# Finding the biaxial strain in the (001) plane that gives Ga2SbAs (P-4m2) the desired strain normal to the plane

Calculations with PBEsol in GPAW 26.7.0 were used to determine at which biaxial strain in the (001) plane the strain normal to the plane of Ga2SbAs (P-4m2) comes to -1.257 %, within 0.200 %. Runs are available at -2.4, -1.2, +1.2 and +2.4 % and at no other settings, which means the setting in question can only be one of these.

The search begins at +2.4 %, where the result is -2.354 %. It is known that a crystal that is stretched in a plane usually gets thinner across it. With the current value too low, this pointed the search toward -1.2 %, and the run there gave 1.109 %. From a straight line through the last two runs, the target should be reached at about +1.3 %. The next run is therefore made at +1.2 %, the nearest setting available, and gives -1.204 %. This lies within the tolerance, so the search ends here after three runs.